### A crystal of specified electron affinity from films that contain selenium

Target: an electron affinity of 4.174 eV within 0.020 eV, among 8 films that contain selenium. Each candidate is calculated in turn with PBEsol in VASP. The crystal structures were relaxed beforehand with LDA.

Values of band gap for the candidates, taken from earlier calculations:

```
candidate,crystal structure,film,band gap (eV)
Cd3TeSe2(10-10),–,"11 Å, Te at the surface",0.77
Hg2TeSe(11-20),P3m1,8.8 Å,0.79
CdSe(10-10),–,"11 Å, Se at the surface",1.17
Cd2TeSe(11-20),P3m1,8.8 Å,1.60
TlSe(101),I4/mcm,10.3 Å,0.54
Zn3Cd2Se2S3(11-20),R3m,7.9 Å,2.10
BiSeI(010),Pnma,8.4 Å,1.69
Ge3Se2O4(101),–,"7 Å, Se at the surface",0.68
```

In earlier results for films that contain selenium, the electron affinity is mostly smaller where the band gap is larger. Candidates are chosen accordingly.

The search starts with Hg2TeSe(11-20), whose electron affinity comes out as 4.365 eV.

Too high. Next is CdSe(10-10), whose band gap is larger at 1.17 eV, giving 4.439 eV.

Contrary to the rule of thumb, the value for CdSe(10-10) departs from the target. Other factors than band gap matter, and the search goes on. Since the value is too high, the search moves to a larger band gap: BiSeI(010) (1.69 eV), giving 4.172 eV.

With the result inside the tolerance of the target, this crystal is the one sought. The search took three runs.